For Sc2GeTe2Se2 (I-4m2), the goal is a minimum direct gap of 0.56 eV within 0.01 eV, and PBE calculations in VASP are used to find the biaxial strain in the (001) plane that achieves it. Before these calculations, the structures had been relaxed with r2SCAN. Runs were possible at -2, -1, 0, +1 and +2 % and at no other settings, which limits the question to these points.

We begin at 0 %, which yields 0.50 eV.

This is too low, and a single run does not show which way to go, so a second run is made at −2 %. It gives 0.43 eV.

Drawing a straight line through the last two results places the target near +1.7 %. The run at +2 %, the nearest possible setting, gives 0.57 eV.

This meets the target of 0.56 eV within the tolerance, and the search stops.

The following table summarizes each of the runs described above, listed in the order they were made.

| strain (%) | minimum direct gap (eV) |
|---|---|
| 0 | 0.50 |
| −2 | 0.43 |
| 2 | 0.57 |